We have 13 crystals that contain arsenic and want one whose volume per atom is 26.765 Å³, give or take 0.700 Å³. We calculate the volume per atom for one candidate after another with r2SCAN+D3(BJ) in the unnamed code. We start with what we have, the mean atomic mass of every candidate:

```
candidate    structure  mean atomic mass (u)
AlB3AsN3          Pmm2                 22.04
Ga2In2Sb3As         Cm                101.16
Rb4CdAsP           R3m                 80.03
LiAsBr4           C2/m                 66.91
Al4AsP3             Cm                 34.47
Sc2Bi2AsCl        P3m1                103.04
In5AsP3N          Imm2                 75.60
MgAs2O6           C2/m                 30.02
As3PS6              Pm                 44.81
AlGa2As2N         P3m1                 55.05
TaAs            I4_1md                127.94
AlGa2BAs4         P3m1                 59.62
SrBiAsO6          P312                 51.95
```

We lean on a trend from earlier results. In crystals that contain arsenic, the ones with a higher mean atomic mass mostly show a larger volume per atom, and that tells us where to look.

The first candidate is AlGa2As2N, which gives 18.139 Å³.

The result is below the target, so we go for a higher mean atomic mass. With Rb4CdAsP, at 80.03 u, we get 40.783 Å³.

A straight line through the last two results puts the target at a mean atomic mass of about 64.57 u. Of the crystals left, LiAsBr4 comes nearest, at 66.91 u, and gives 26.420 Å³.

So this is the crystal we are looking for, and we stop after three runs.